Which of 14 films with (110) faces has an ionisation energy of 4.48 eV, within 0.10 eV? The ionisation energy is computed one candidate at a time with PBE in VASP. Geometries come from an earlier relaxation with LDA.

Previous calculations provide the band gap for each candidate, listed below.

```
candidate        crystal structure                    film  band gap (eV)
MgV2O6(110)                   C2/m                  12.7 Å            2.5
AlN(110)               zinc blende                  18.5 Å            2.9
InCuTe2(110)                 I-42d                   8.7 Å            0.8
NbBO4(110)                I4_1/amd                   6.5 Å            2.8
Mg3Cd2O5(110)                    –  8 Å, Cd at the surface            1.0
Ga2S3(110)                    Imm2                  13.7 Å            2.4
SnPb2TeSe2(110)             I4/mmm                   9.2 Å            0.3
Ge(110)                     I4/mmm        12.2 Å, H-capped            0.6
K2Se3(110)                  Cmc2_1                  12.0 Å            1.0
MgO(110)                         –  8 Å, Mg at the surface            2.9
Na2S(110)             antifluorite                   6.8 Å            2.1
AgGaS2(110)                  I-42d                   5.9 Å            1.7
Ta2O5(110)                    Cmmm                  11.0 Å            2.5
PbTe(110)                rock salt                   9.0 Å            0.8
```

Earlier results for films with (110) faces show that a larger band gap mostly goes with a higher ionisation energy, which guides the choice here. The first candidate is NbBO4(110), with an ionisation energy of 7.80 eV. Since the value is too high, the next candidate is Ge(110), whose band gap is smaller (0.6 eV). Result: 4.38 eV. That is the one, so no further candidates need to be checked.